**The strain along [100] under uniaxial stress at which B2SbAs (Cm) attains a prescribed minimum direct gap**

The target is a minimum direct gap of 1.138 eV for B2SbAs (Cm), with a tolerance of 0.008 eV. The strain along [100] under uniaxial stress is varied between runs, each calculated with HSE06 in VASP. At settings other than 0, +1, +2 and +3 %, no runs could be done.

The first run, at 0 %, gives 1.298 eV. The first run was made at one end of the available range of settings, and its value was too high. Only settings on one side therefore remain, and the next run, at +1 %, gives 1.255 eV. Drawing a straight line through the two most recent results gives an estimate of about +3.7 %. At the nearest available setting, +3 %, the value is 1.134 eV. This lies within the tolerance, and the search ends after three runs.

The following table records each run in the sequence in which it was made.

| strain (%) | minimum direct gap (eV) |
|---|---|
| 0 | 1.298 |
| 1 | 1.255 |
| 3 | 1.134 |